This entry seeks the pressure at which MoSi2 (I4/mmm) has a lattice parameter a of 3.178 Å. A deviation of 0.002 Å is accepted. The runs use PBEsol in VASP. The permitted settings are 0, 1.5, 3, 4.5 and 6 GPa. Runs at other settings are not possible.

Starting at 1.5 GPa gives a value of 3.184 Å.

The result up to now is too high. The relevant fact is that pressure usually shortens the lattice parameters. This points toward 3 GPa. At 3 GPa the value is 3.177 Å. With 3.177 Å, the run at 3 GPa lies within the tolerance. The search is complete after two runs.